## Finding the strain along [11-20] under uniaxial stress that gives Ti2InC (P6_3/mmc) a chosen volume per atom

The aim is to find the strain along [11-20] under uniaxial stress that gives Ti2InC (P6_3/mmc) a volume per atom of 15.447 Å³, to within 0.010 Å³. Runs with PBE in SIESTA settle the question. Runs are available only at the following settings: 0, +0.75, +1.5 and +2.25 %.

A first run at 0 % yields 15.299 Å³. The value so far is too low. Since stretching a crystal usually gives it more volume, the next setting to try is +1.5 %, and it gives 15.446 Å³. This result is close enough to the target of 15.447 Å³, and the search stops after two runs.